We search among 14 crystals of space group C2/m for one with a maximum zone-centre phonon frequency without LO shift of 815.5 cm⁻¹ within 30.0 cm⁻¹, computing one candidate at a time with PBEsol in VASP. For each candidate, the mean nearest-neighbour distance is known from earlier calculations. The table lists these values.

| candidate | mean nearest-neighbour distance (Å) |
|---|---|
| LiGaSiO4 | 1.7371 |
| KHgS | 2.8249 |
| AlGaAg2O4 | 2.0648 |
| Mg2ZnCdO4 | 2.1070 |
| Pb6TeSe2S3 | 2.9800 |
| SiGe3 | 2.4095 |
| Si3SnO8 | 1.8077 |
| Sr2PtTeO6 | 2.0591 |
| YAl2GaN4 | 2.0537 |
| ZrO2 | 2.0033 |
| TaAs2 | 2.5952 |
| Sc2AlInN4 | 2.1581 |
| Sr4SnPbO8 | 2.1710 |
| Mg3CdF8 | 2.0047 |

Among crystals of space group C2/m, a larger mean nearest-neighbour distance has mostly gone together with a lower maximum zone-centre phonon frequency without LO shift in earlier results, and the search makes use of this.

Candidate one is LiGaSiO4, which yields 969.1 cm⁻¹. This is too high, so we take a crystal with a larger mean nearest-neighbour distance next: ZrO2, whose mean nearest-neighbour distance is 2.0033 Å. It gives 809.5 cm⁻¹. The result lies within the tolerance. We take this crystal as the answer and end the search.